This search looks for a minimum direct gap of 1.7 eV, within 0.1 eV, among 13 crystals of space group P3m1. Each candidate is calculated in turn with G0W0@PBE in ABINIT. All structures had been relaxed with PBE before these calculations. Each candidate is listed with its known mean atomic mass.

| candidate | mean atomic mass (u) |
|---|---|
| GaAlP2 | 40 |
| ScBiO3 | 60 |
| BeCd2SeS2 | 63 |
| MgZnSeS | 50 |
| GaAlAs2 | 62 |
| Cd2TeSe | 108 |
| AlSb2AsP2 | 68 |
| ZnCd2TeSe2 | 96 |
| AlBPN | 21 |
| CdPb2SeS2 | 112 |
| Zn2TeSe | 84 |
| GaAlN2 | 31 |
| ScAlN2 | 25 |

In earlier results for crystals of space group P3m1, a higher mean atomic mass usually accompanies a smaller minimum direct gap. Candidates are chosen with this in mind. The search begins with GaAlN2. Its minimum direct gap is 3.9 eV. The value lies above the target, so we move to a higher mean atomic mass. Zn2TeSe has 84 u and gives 1.0 eV. A linear estimate from the last two results suggests a mean atomic mass near 71 u. The closest remaining candidate is AlSb2AsP2, with 68 u. Its result is 1.4 eV. Fitting a straight line to the last two results gives a mean atomic mass of about 56 u. Of the candidates left, ScBiO3 lies closest with 60 u. The calculation returns 1.7 eV. This lies within the tolerance, so this crystal is the one looked for.